Which of 9 crystals that contain manganese has a maximum zone-centre phonon frequency without LO shift of 164 cm⁻¹, within 10 cm⁻¹? To find out, we calculate the maximum zone-centre phonon frequency without LO shift with MACE-MPA-0 in MACE 0.3.16 for one candidate after another.

The table below lists the volume per atom of each candidate, taken from earlier calculations.

| candidate | volume per atom (Å³) |
|---|---|
| Mn2NiPdSb2 (R3m) | 18.74 |
| Ba2MnSiS6 (P-3m1) | 22.60 |
| MnCr2S4 (spinel) | 19.29 |
| MnCd4Te5 (Imm2) | 36.02 |
| MnFeCo2Ni4 (Pmm2) | 11.32 |
| Mn2TeS (P-6m2) | 20.11 |
| NbMnC2 (P6_3/mmc) | 9.85 |
| MnIrS4 (P2_1/c) | 14.45 |
| Ta6MnCoC8 (C2/m) | 10.30 |

We rely on a trend seen in earlier results for crystals that contain manganese. Those with a larger volume per atom mostly have a lower maximum zone-centre phonon frequency without LO shift.

First we calculate MnCr2S4, which gives 265 cm⁻¹.

The value is too high, which points to a larger volume per atom. The next choice, Ba2MnSiS6 at 22.60 Å³, yields 358 cm⁻¹.

Contrary to the rule of thumb, Ba2MnSiS6 takes us further from the target. The volume per atom clearly does not decide everything, and we carry on. Since the result exceeds the target, the next choice is MnCd4Te5, whose volume per atom of 36.02 Å³ is larger. It yields 171 cm⁻¹.

This crystal meets the target of 164 cm⁻¹, and the search stops after three runs.